At which biaxial strain in the (001) plane does the strain normal to the plane of ScAg (CsCl type) come to 0.747 %, within 0.100 %? Calculations with PBEsol in SIESTA 5.4.2 answer this. Runs can only be set up at the following settings: -1, -0.5, +0.5 and +1 %.

We start at +0.5 % and obtain -0.678 %.

So far the result is too low, and it is known that a crystal that is stretched in a plane usually gets thinner across it. The search therefore continues with -1 % and obtains 1.574 %.

Drawing a straight line through the last two results gives an estimate of about -0.45 %. We run at -0.5 %, the nearest available setting, and get 0.807 %.

The target of 0.747 % is now met within the tolerance, and the search is complete.